The in-plane stress of Al3In2P5 (Imm2) is to be brought to -3.32 GPa, within 0.30 GPa, by adjusting the biaxial strain in the (100) plane. Each run is a PBEsol calculation in the unnamed code. Runs can be performed only at -2, -1, +1 and +2 %.

The search begins at +2 %, which gives 3.02 GPa. The last value was too high, and more stretching needs more tensile stress. Accordingly, +1 % is tried next and yields 1.53 GPa. A linear estimate from the last two results places the target near -2.3 %. The closest setting that can be used is -2 %, which yields -3.15 GPa. That result lies within the tolerance, and the search is complete.